## Finding the pressure that gives NiSi2 (fluorite) a wanted volume per atom

For NiSi2 (fluorite), we look for the pressure that brings the volume per atom to 12.149 Å³, within 0.040 Å³. Each setting is calculated with PET-MAD-S 1.6, using UPET. The calculations are limited to 0, 4, 8 and 12 GPa, and no other settings are possible.

The first run, at 0 GPa, gives 12.903 Å³. The value so far is too high. Since pressure lowers the volume per atom, the next setting should lie on the side that corrects this, so the next run uses 4 GPa. It gives 12.614 Å³.

A straight line through the last two runs reaches the target at about 10.4 GPa. The nearest available setting is 12 GPa, which gives 12.124 Å³. This is within the tolerance, so the search stops here.